Searching among crystals that contain titanium for a chosen bulk modulus

This search asks which of 12 crystals that contain titanium reaches a bulk modulus of 147.63 GPa, with a tolerance of 8.00 GPa. The calculations use PET-OMAD-S in UPET 0.3.1 and treat the candidates one by one. The table below lists the volume per atom of all candidates, taken from calculations done earlier.

```
candidate,volume per atom (Å³)
TiP (rock salt),14.969
TiNbC2 (P-6m2),12.488
TiTaWC3 (I4mm),10.383
HfTi2N3 (Immm),10.071
Ti5SeS3 (Cm),16.318
Ti3Hg (Pm-3n),16.752
Ti2VCN2 (P3m1),9.148
TiTa (Cmmm),16.982
Ti3NbGe2 (I4mm),15.896
HfTiVN3 (P3m1),9.747
TiSn3Te2Se2S4 (C2/m),25.121
PbTiO3 (P4mm),12.635
```

A helpful pattern comes from earlier results for crystals that contain titanium: when the volume per atom is larger, the bulk modulus is mostly lower. We use this to decide where to look.

Our first choice is TiSn3Te2Se2S4. Its bulk modulus turns out to be 37.31 GPa. This is too low, so we next try a crystal with a smaller volume per atom: Ti3Hg, whose volume per atom is 16.752 Å³. It gives 123.89 GPa. Estimate by straight line: volume per atom ≈ 14.457 Å³. Next TiP (14.969 Å³): 145.18 GPa. This crystal therefore meets the target of 147.63 GPa within the tolerance, and the search stops after three runs.